## Finding a crystal with a wanted maximum zone-centre phonon frequency without LO shift among crystals that contain scandium

This search goes through 10 crystals that contain scandium looking for a maximum zone-centre phonon frequency without LO shift of 923.63 cm⁻¹ within 20.00 cm⁻¹. The maximum zone-centre phonon frequency without LO shift of each candidate comes from a separate PET-OMAD-S calculation in UPET 0.3.1.

The following table gives the mean atomic mass of each candidate, known before the search starts.

| candidate | structure | mean atomic mass (u) |
|---|---|---|
| ScNi2Sn | Heusler | 70 |
| ScGaInN3 | Imm2 | 45 |
| Sc4AlN5 | I4/mmm | 28 |
| Sc2CuGeN4 | P-6m2 | 35 |
| Sc3In2N5 | R-3m | 43 |
| Sc3B2N5 | I4/mmm | 23 |
| ScGaInN3 | P2_1/m | 45 |
| Sc3V3N8 | P-6 | 29 |
| YScN2 | I4_1/amd | 40 |
| ScGa4InN6 | Cm | 44 |

In earlier results for crystals that contain scandium, the maximum zone-centre phonon frequency without LO shift was mostly lower where the mean atomic mass was higher. We use that to pick the next candidate.

First up is ScGa4InN6. The calculation gives a maximum zone-centre phonon frequency without LO shift of 674.96 cm⁻¹. We need to go up, so we try Sc4AlN5, whose mean atomic mass of 28 u is lower. The calculation gives 768.79 cm⁻¹. Since we fell short, the next choice is Sc3B2N5, with a lower mean atomic mass of 23 u. Its result is 909.88 cm⁻¹. The result lies within the tolerance, which makes this crystal the answer.